We search 9 crystals of space group Imm2 for one with a minimum direct gap of 0.54 eV within 0.10 eV, calculating minimum direct gap with LDA in SIESTA 5.4.2 for one candidate at a time. The calculations used structures relaxed at the PBEsol level. The mean atomic mass of each candidate is known beforehand and listed below.

```
candidate    mean atomic mass (u)
MgZrAl2O6                   26.55
SrZrAl2O6                   32.88
Si9Ge                       32.54
CaZrAl2O6                   28.13
Ga2B3P5                     32.67
Al2InSbAs2                  73.40
Mg6Zn2Te7Se                 78.05
ZrAl2PbO6                   44.84
Al3Ga2P5                    37.53
```

Previous results for crystals of space group Imm2 establish a tendency for the minimum direct gap to be smaller where the mean atomic mass is higher. The search makes use of this.

For Ga2B3P5, the first candidate, the calculated minimum direct gap is 0.66 eV. This is above the target, so the next candidate has a higher mean atomic mass: SrZrAl2O6, with a mean atomic mass of 32.88 u. It gives 3.42 eV. The result for SrZrAl2O6 moved away from the target, contrary to the rule of thumb, indicating that mean atomic mass is not the only factor. The next candidate, Al2InSbAs2, has a higher mean atomic mass of 73.40 u, chosen because the last result was too high. Its result is 0.60 eV. The crystal therefore matches the target of 0.54 eV within tolerance, after three runs.